This section searches 13 crystals of space group Pm for a minimum direct gap of 0.40 eV ± 0.05 eV. Calculations use PBEsol in Quantum ESPRESSO, one candidate at a time. The candidates and their known mean atomic mass:

```json
[
  {"candidate": "ZnCd3Se4", "mean atomic mass (u)": 89.81},
  {"candidate": "ScAlIn2N4", "mean atomic mass (u)": 44.70},
  {"candidate": "Ta3VS10", "mean atomic mass (u)": 65.31},
  {"candidate": "Ba2Sc4ZrTiO12", "mean atomic mass (u)": 39.28},
  {"candidate": "ZnCd3S4", "mean atomic mass (u)": 66.36},
  {"candidate": "AlGa3SbAs2P", "mean atomic mass (u)": 67.34},
  {"candidate": "MgCd3Te2Se2", "mean atomic mass (u)": 96.83},
  {"candidate": "Al3InAs4", "mean atomic mass (u)": 61.93},
  {"candidate": "Al2GaInSe6", "mean atomic mass (u)": 71.23},
  {"candidate": "Ge5SnN8", "mean atomic mass (u)": 42.42},
  {"candidate": "Al5Ga2InAs6P2", "mean atomic mass (u)": 56.29},
  {"candidate": "MgZn2CdSe4", "mean atomic mass (u)": 72.92},
  {"candidate": "Mg4TeSe2S", "mean atomic mass (u)": 51.85}
]
```

In earlier results for crystals of space group Pm, mean atomic mass and minimum direct gap mostly move in opposite directions: a higher mean atomic mass means a smaller minimum direct gap. This informs which candidate is tried.

1. For ZnCd3Se4, the first candidate, the calculation gives 0.57 eV.
2. Since the value is above the target, MgCd3Te2Se2 is chosen for its higher mean atomic mass (96.83 u). Result: 0.41 eV.

The result matches 0.40 eV, so this crystal is the one sought. The search ends after two runs.